A crystal with the wanted Fermi velocity among crystals of the CdI2 type

Using LDA in GPAW, we calculate the Fermi velocity of 14 crystals of the CdI2 type one by one until one reaches 3.0 ×10⁵ m/s within 0.2 ×10⁵ m/s. Before these calculations, all structures had been relaxed with PBEsol.

The mean atomic mass of each candidate is already known:

| candidate | mean atomic mass (u) |
|---|---|
| Co2Ru | 72.98 |
| Co2Cu | 60.47 |
| Ta2C | 124.64 |
| Co2Pt | 104.32 |
| MnCo2 | 57.60 |
| PdTe2 | 120.54 |
| V2C | 37.96 |
| Co2Pd | 74.76 |
| Fe2Ni | 56.79 |
| MnFe2 | 55.54 |
| Co2Ni | 58.85 |
| CaSi2 | 32.08 |
| NiTe2 | 104.63 |
| Ni2Pd | 74.60 |

The choice is guided by earlier results for crystals of the CdI2 type: there, a higher mean atomic mass mostly means a higher Fermi velocity.

We start with Co2Ni. Its Fermi velocity comes out as 3.3 ×10⁵ m/s.

Since the value is too high, we pick MnFe2, whose mean atomic mass is lower at 55.54 u. The result is 2.9 ×10⁵ m/s.

With the target, 3.0 ×10⁵ m/s, met, this is the crystal sought. The search ends after two runs.